Determination of the biaxial strain in the (111) plane that gave AlAs (zinc blende) the wanted birefringence

For AlAs (zinc blende), the biaxial strain in the (111) plane was sought at which the birefringence equalled 0.020 to within 0.004. All runs used PBEsol in the unnamed code. The calculations could be set up at -2, -1, 0, +1 and +2 % and at no other settings.

The first run, at 0 %, gave 0.000. Too low. A further run at +2 % was made to establish the direction and returned -0.044.

A straight line through the last two runs reached the target at about −0.9 %. The nearest available setting was −1 %, which gave 0.021. That value lay within the tolerance, and the search was closed.